Finding a crystal with a given elastic constant C33 among crystals that contain nitrogen

The search runs over 11 crystals that contain nitrogen. The target elastic constant C33 is 413.45 GPa, within 10.00 GPa. One candidate at a time gets an optB88-vdW calculation in SIESTA. Earlier calculations already give the volume per atom for each candidate. The table shows them.

| candidate | structure | volume per atom (Å³) |
|---|---|---|
| GaBN2 | R3m | 8.90 |
| Y2InN3 | P-3m1 | 14.22 |
| Y2PN | P4/mmm | 18.99 |
| YScAlN3 | P3m1 | 11.61 |
| B2PN | P-4m2 | 8.95 |
| YAlN2 | P3m1 | 14.47 |
| ZrHfN2 | P4/mmm | 12.00 |
| La2PN | P4/mmm | 23.64 |
| ScAlInN3 | P3m1 | 11.13 |
| Li2PbAsN | P4/mmm | 17.07 |
| HfGeN2 | P4/mmm | 12.21 |

Here is a rule of thumb for crystals that contain nitrogen. When the volume per atom is larger, the elastic constant C33 is mostly lower. Earlier results support this, and we use it to choose.

1. First up is YAlN2, which gives 206.46 GPa.
2. That is too low. So we want a crystal whose volume per atom is smaller. We take GaBN2, with a volume per atom of 8.90 Å³. It gives 611.90 GPa.
3. Fit a line through the two latest results. It suggests a volume per atom of roughly 11.63 Å³. Among the rest, YScAlN3 is closest with 11.61 Å³. That gives 414.72 GPa.

That result falls inside the tolerance. The search ends here with this crystal, after three runs.